This search finds the pressure for which the lattice parameter c of InAuCl4 (C2/m) equals 6.8379 Å within 0.0060 Å. Calculations: PBE+D3(BJ), SIESTA 5.4.2. We can only run the calculations at 0, 0.5, 1 and 2 GPa.

Starting at 0 GPa yields 6.8707 Å.

The value so far is too high. Since pressure usually shortens the lattice parameters, the next setting is 1 GPa. It gives 6.8029 Å.

A linear estimate from the last two runs points to about 0.48 GPa. We run the nearest setting, 0.5 GPa, and get 6.8366 Å.

That matches 6.8379 Å within the tolerance, and the search is done.